Which of the crystals of three elements has the effective hole mass I was after

Which of 12 crystals of three elements has an effective hole mass of 2.4 mₑ, within 0.1 mₑ? I worked through them one at a time with mBJ calculations in VASP 6.6.1. The crystal structures come from a prior PBEsol relaxation.

I collected the minimum direct gap of the candidates from earlier calculations in this table:

\begin{tabular}{lrr}
\hline
candidate & structure & minimum direct gap (eV) \\
\hline
ZnPbS2 & P3m1 & 2.157 \\
TaInO4 & P2/c & 5.413 \\
NbAsO4 & Cmmm & 0.863 \\
Al5Sb3As2 & I-4m2 & 1.447 \\
YTaO4 & P-4m2 & 4.271 \\
Al2SbAs & Cm & 1.271 \\
ScNbO4 & Cmmm & 3.123 \\
HfGeO4 & Cmmm & 3.501 \\
ZnSiAs2 & I-42d & 1.771 \\
TiSnO3 & cubic perovskite & 1.477 \\
Al3GaSb4 & P3m1 & 1.054 \\
LiAu7O4 & C2/m & 0.824 \\
\hline
\end{tabular}

Earlier results for crystals of three elements suggest that the effective hole mass is mostly larger when the minimum direct gap is larger. That guided my choice.

I began with ZnPbS2. Its effective hole mass comes out at 0.7 mₑ. That is too low. The next candidate has a larger minimum direct gap. It is TaInO4, at 5.413 eV, and it gives 2.4 mₑ. This crystal is the one I was searching for.